**On the biaxial strain in the (010) plane required for a given mean nearest-neighbour distance of Ga3As2P (Cc)**

Calculations with PET-OMat-S+D3(BJ), performed in UPET, are used to determine the biaxial strain in the (010) plane at which Ga3As2P (Cc) attains a mean nearest-neighbour distance of 2.3978 Å, to within 0.0020 Å. The set of settings at which calculations were possible is limited to 0, +0.75, +1.5 and +2.25 %.

The starting point is 0 %, for which the calculation returns 2.3938 Å.

Given that the present result is too low, and given that stretching a crystal usually moves its atoms apart, the appropriate next setting is +1.5 %. It gives 2.4083 Å.

A linear estimate from the last two runs places the target near +0.41 %. The closest setting that can be used is +0.75 %, and there the value is 2.4015 Å.

Between the adjacent settings 0 % and +0.75 % the result passes the target of 2.3978 Å, but neither lies within the tolerance. The nearest result is that of +0.75 %, namely 2.4015 Å. By linear interpolation, the target would be reached at about +0.39 %.